### Search over strain along [111] under uniaxial stress for a target band gap in Si (diamond)

The task is to find the strain along [111] under uniaxial stress at which the band gap of Si (diamond) reaches 0.99 eV, within 0.02 eV, using HSE06 calculations in Quantum ESPRESSO. All calculations start from structures previously relaxed with r2SCAN. The available settings were limited to -3, -2, -1 and 0 %.

At 0 %, the first run yields 1.18 eV. With the first setting already at the limit of the range and its result too high, every remaining candidate lies on one side. Next in line is -2 %, with a result of 0.98 eV. That result lies close enough to 0.99 eV, so no further run is needed.